**The Drude plasma energy of ScB2 (P6/mmm) as a function of biaxial strain in the (10-10) plane**

At which biaxial strain in the (10-10) plane does the Drude plasma energy of ScB2 (P6/mmm) come to 5.525 eV, within 0.006 eV? I answered this with r2SCAN calculations in the unnamed plane-wave code. The available settings are -1.6, -0.8, 0, +0.8 and +1.6 %. No runs are possible between or beyond these values.

My first run was at -0.8 %. It gave 5.590 eV.
The result lies above the target, but one run says nothing about the direction, so I added a run at 0 %. That gave 5.580 eV.
That moved toward the target without reaching it. I continued to +0.8 % and got 5.522 eV.
Since this lies within the tolerance, no further runs were needed. The search took three runs in total.